Which of 10 crystals that contain ruthenium has an elastic constant C12 of 242.5 GPa, within 5.0 GPa? We calculate the elastic constant C12 one candidate at a time with PET-OMat-S in UPET.

Earlier calculations provide the following formation energies for the candidates.

| candidate | structure | formation energy (eV/atom) |
|---|---|---|
| TiNb3Al2Ru6 | P-3m1 | -0.5631 |
| GaRu3 | I4/mmm | 0.0227 |
| CoNi2Ru | R-3m | 0.1328 |
| TaRuCN | P-6 | 0.1025 |
| Al6Ni3PtRu2 | P4/mmm | -0.7215 |
| Ti2Ru2CN | I-4m2 | -0.3757 |
| Zr2FeRuSe2 | R3m | -0.5667 |
| Ru6SiGe | R-3m | 0.0752 |
| TiTa2Ru3 | P4/mmm | -0.4537 |
| Ni2PdRu2Si10 | R3m | -0.3113 |

Earlier results for crystals that contain ruthenium show that those with a higher formation energy mostly have a higher elastic constant C12, which guides our choice among them.

Ti2Ru2CN comes first, and its elastic constant C12 is 131.6 GPa. The result is below the target. Next is TaRuCN, with a higher formation energy of 0.1025 eV/atom, giving 269.2 GPa. By a linear estimate the target lies at a formation energy of about 0.0097 eV/atom. GaRu3 (0.0227 eV/atom) is the nearest candidate left and gives 242.1 GPa. The search ends here, since this crystal is the one that matches 242.5 GPa.